Looking through crystals of three elements for a set density

Which of 9 crystals of three elements has a density of 5.2 g/cm³, within 0.3 g/cm³? The density is calculated with r2SCAN in VASP, one candidate at a time.

Each candidate comes with a known mean atomic mass:

```
candidate	structure	mean atomic mass (u)
Si3SnO8	C2/m	27.58
ErNi4Ag	F-43m	84.98
Ta3Si2Ge4	C222	98.84
B6AsN5	Cm	17.48
ZrTiO4	P4/nbm	33.85
BaHgPb	C2/m	181.71
NbCrN	P4/nmm	52.97
TaCo6Mo	P-6m2	78.81
BNO4	P3_121	14.80
```

The choice of candidates draws on a trend seen in crystals of three elements. There, a higher mean atomic mass mostly goes with a higher density.

We start with BaHgPb. The calculation gives 9.0 g/cm³. The result is too high. The next pick is Ta3Si2Ge4, with a lower mean atomic mass of 98.84 u. It returns 10.6 g/cm³. Against expectation, the result for Ta3Si2Ge4 drifts away from the target. So the mean atomic mass is only part of the picture. The search carries on. Since the result is too high, the next candidate has a lower mean atomic mass. For BNO4 (14.80 u), we obtain 3.3 g/cm³. The last two results define a straight line. It reaches the target at a mean atomic mass of roughly 36.67 u. ZrTiO4, at 33.85 u, is the nearest candidate left, and it gives 5.3 g/cm³. That result is close enough to the target of 5.2 g/cm³. The search ends with this crystal.